### Search among crystals that contain aluminium for a given band gap

Among 12 crystals that contain aluminium, the search looks for a band gap of 1.852 eV, within 0.200 eV. Each candidate is calculated in turn with PBEsol+U in VASP. The geometries come from an earlier relaxation with PBEsol. The candidates and their known mean atomic masses:

```
candidate           mean atomic mass (u)
MgZnAl4Se8 (F-43m)                 59.24
Zn2AlIn3O8 (R-3m)                  45.01
Zn2AlGa3O8 (R-3m)                  35.35
Sr2VAlO6 (P4/mmm)                  34.92
EuAl3Pt (I4mm)                     85.60
Ba2NbAlO6 (P4/mmm)                 49.05
EuAl2GaPt (I4mm)                   94.15
AlNiF5 (Immm)                      25.81
Sr2NbAlO6 (P4/mmm)                 39.11
ZnAl2Se4 (spinel)                  62.18
LuAl2GaO6 (Cm)                     39.47
Al2AsPO8 (I-4)                     23.99
```

Among crystals that contain aluminium, a higher mean atomic mass has mostly gone with a smaller band gap in earlier results, and the choice follows this.

1. The first candidate is Sr2NbAlO6. Its band gap comes out at 2.288 eV.
2. Too high. Next comes Zn2AlIn3O8, with a higher mean atomic mass of 45.01 u, giving 1.718 eV.

This is the crystal the search was for, and no further candidate is checked.